Adjusting pressure to reach a chosen lattice parameter c in TiAl (P4/mmm)

This search looks for the pressure at which TiAl (P4/mmm) reaches a lattice parameter c of 4.003 Å, within 0.004 Å. I ran the calculations with PET-OMAD-S in UPET. The available settings are limited to 0, 3, 6 and 9 GPa, and I have no runs at any other value.

Starting point: 6 GPa, result 3.979 Å. At this point the result is too low. I know that pressure usually shortens the lattice parameters, so the next setting to try is 3 GPa. It gave 4.005 Å. The result lies within the tolerance of the target, so no further runs are needed.